**Target minimum direct gap of YAl2Ga4InN8 (Pm) and the strain along [100] under uniaxial stress that yields it**

For YAl2Ga4InN8 (Pm), we vary the strain along [100] under uniaxial stress until the minimum direct gap matches 1.58 eV within 0.01 eV. All runs use LDA in GPAW 26.7.0. All calculations use structures that we first relax with PBEsol. The available settings are limited to -2.4, -1.2, 0, +1.2 and +2.4 %.

We start at 0 % and obtain 1.55 eV. The result lies below the target, so we probe -2.4 % to see which way the value moves. This run gives 1.60 eV.

A straight line through the last two runs reaches the target at about -1.4 %. The nearest available setting is -1.2 %, which gives 1.58 eV. The result meets the target of 1.58 eV within the tolerance, so the search stops after three runs.